The task is to find the pressure at which NiSi (Pnma) has a mean nearest-neighbour distance of 2.2651 Å, to within 0.0008 Å, using calculations with PBEsol in VASP 6.6.1. You are limited to the settings 0, 1.5, 3, 4.5 and 6 GPa, and no runs can be made at values in between.

A first run at 4.5 GPa gives a value of 2.2527 Å.

Since the value is too low and pressure usually brings the atoms closer together, there is no need to test settings on the other side. The next run, at 3 GPa, produces 2.2567 Å.

A linear estimate from the last two runs puts the target at roughly -0.1 GPa. The nearest setting available is 0 GPa, which gives 2.2649 Å.

The result is within the accepted tolerance, so we can stop.